The aim was to find the pressure that brings the volume per atom of BAs (zinc blende) to 13.23 Å³, within 0.04 Å³. The calculations used PBEsol in Quantum ESPRESSO. The calculations are limited to 0, 2.5, 5 and 10 GPa.

The starting point was 2.5 GPa, which gave 13.32 Å³. So far the result is too high. It is known that pressure lowers the volume per atom. The search therefore moves to 5 GPa. There the value is 13.11 Å³. The search ends without a suitable setting. The neighbouring settings 2.5 GPa and 5 GPa bracket the target of 13.23 Å³. Both results lie outside the tolerance. The nearer result is 13.32 Å³, obtained at 2.5 GPa. Linear interpolation places the target at about 3.6 GPa.